Which biaxial strain in the (001) plane gives Zn2Si (antifluorite) a mean nearest-neighbour distance of 2.5322 Å, within 0.0010 Å? We address this with r2SCAN calculations in GPAW. Calculations are available only at -2, -1, 0, +1 and +2 %.

The first run, at -1 %, gives 2.5199 Å. The result to date is too low. The next step follows from the fact that stretching a crystal usually moves its atoms apart. Setting 0 % gives 2.5251 Å. A linear estimate places the target near +1.4 %. The closest available setting is +1 %. The run gives 2.5318 Å. This is within the tolerance, so no further run is needed.